Finding the strain along [1-100] under uniaxial stress that gives ZnSnO3 (R3c) a chosen density

At which strain along [1-100] under uniaxial stress does the density of ZnSnO3 (R3c) reach 6.79 g/cm³, within 0.01 g/cm³? This is answered by calculations with r2SCAN in VASP. Within this protocol, a run can be made at each of 0, +1.2, +2.4 and +3.6 %, and at no setting outside this list.

We begin at +3.6 %, which yields 6.74 g/cm³.

So far the result is too low. It is known that stretching a crystal usually lowers its density. The search therefore continues with +2.4 %, and the calculation returns 6.76 g/cm³.

The value moved toward the target but did not reach it. Going further, to +1.2 %, gives 6.79 g/cm³.

The result lies close enough to the target of 6.79 g/cm³, and the search stops after three runs.